Calculations with PBE+U in VASP, carried out for one candidate at a time, are used to find which of 12 crystals of three elements has a maximum atomic spin moment of 7.06 μB within 0.10 μB.

Each candidate's volume per atom has been determined in earlier calculations. The values are as follows.

\begin{tabular}{lr}
\hline
candidate & volume per atom (Å³) \\
\hline
KCoO2 (I-42d) & 15.4 \\
EuGa3Co2 (Cmcm) & 17.1 \\
GdNiSi3 (P2/m) & 16.7 \\
Nb4Mn3O13 (Cm) & 15.3 \\
Gd2Sn2O7 (Fd-3m) & 13.5 \\
Gd2CoSi3 (P6/mmm) & 18.9 \\
GdPd2Sn3 (Pbcm) & 22.6 \\
Gd10Al3Ru (P6\_3/mmc) & 28.2 \\
GdNi2B2 (C2/c) & 12.4 \\
Gd4GaNi (F-43m) & 25.7 \\
K3Mn2F7 (I4/mmm) & 16.5 \\
Na8Fe5O10 (Cm) & 14.3 \\
\hline
\end{tabular}

The choice of candidates rests on a trend seen in earlier results for crystals of three elements, where a larger volume per atom mostly comes with a larger maximum atomic spin moment.

Calculated first, Gd2CoSi3 has a maximum atomic spin moment of 6.92 μB. Since the result is too low, GdPd2Sn3 is chosen next for its larger volume per atom (22.6 Å³). Its calculation yields 6.95 μB. The value lies below the target. The search therefore moves to Gd4GaNi, with a larger volume per atom of 25.7 Å³, and obtains 7.07 μB. The result matches the target of 7.06 μB within the tolerance, so this is the crystal that was looked for.